### Data on GeSnTeS (P4/mmm): volume per atom versus pressure

At which pressure does the volume per atom of GeSnTeS (P4/mmm) come to 24.6 Å³, within 0.1 Å³? The question was answered with r2SCAN+SOC calculations carried out in VASP 6.6.1. Runs are available at 0, 1, 2 and 3 GPa and at no other settings, which means the setting in question can only be one of these.

The initial run is made at 0 GPa and gives 25.9 Å³. It is known that pressure lowers the volume per atom. With the current value too high, this pointed the search toward 2 GPa, and the run there gave 25.0 Å³. From a straight line through the last two runs, the target should be reached at about 2.9 GPa. The next run is therefore made at 3 GPa, the nearest setting available, and gives 24.6 Å³. The result is within the tolerance of the target, which concludes the search.